# Setting the density of CsPbBr3 (cubic perovskite) by adjusting the share of Br replaced by Cl

At what share of Br replaced by Cl does CsPbBr3 (cubic perovskite) reach a density of 4.29 g/cm³, to within 0.03 g/cm³? Calculations with PBEsol in VASP answer this. The runs are restricted to 0, 16.7, 66.7, 83.3 and 100 %. No other settings can be used.

The search begins with a run at 66.7 %, giving 4.40 g/cm³. That is too high, and a single run does not show which way to go, so a second run is made at 16.7 %. It gives 4.68 g/cm³. The linear estimate based on the last two results is about 86 %, so the next run is at 83.3 %, the nearest available setting. It gives 4.30 g/cm³. The result lies within the tolerance, which ends the search after three runs.

Here is the full list of runs from this section, in the order they were run.

```json
[
  {"share replaced (%)": 66.7, "density (g/cm³)": 4.40},
  {"share replaced (%)": 16.7, "density (g/cm³)": 4.68},
  {"share replaced (%)": 83.3, "density (g/cm³)": 4.30}
]
```